Screening films that contain phosphorus by ionisation energy

Which of 10 films that contain phosphorus has an ionisation energy of 6.252 eV, within 0.070 eV? The ionisation energy is calculated with HSE06@PBE in GPAW 26.7.0, one candidate at a time. For the record, LDA was used to relax the crystal structures before these values were calculated. From previous calculations, the band gap of every candidate is known. The table lists them.

```
candidate	crystal structure	film	band gap (eV)
Ba2PCl(11-20)	R-3m	6.8 Å	1.2
In3SbP2(110)	–	12 Å, Sb at the surface	0.9
Os2P2NCl(010)	Pc	5.6 Å	0.7
NaSnP(11-20)	P6_3mc	5.8 Å	1.5
Al2Ga3P5(010)	Cm	7.7 Å	2.0
Ga3AsP2(11-20)	P3m1	5.8 Å	0.8
AlGa2P3(11-20)	P3m1	3.8 Å	2.7
GaP(11-20)	wurtzite	7.6 Å	2.4
Al2In2As3P(010)	Cm	8.2 Å	1.9
Al2AsP(11-20)	P3m1	3.9 Å	2.9
```

For films that contain phosphorus, earlier data suggest the band gap and the ionisation energy mostly rise together: a larger band gap usually means a higher ionisation energy. This steers the search.

Candidate one is GaP(11-20), and it gives 5.962 eV. The result is below the target. Moving to a larger band gap, we try AlGa2P3(11-20) (2.7 eV), which gives 6.186 eV. This is the crystal we were looking for, found after two runs.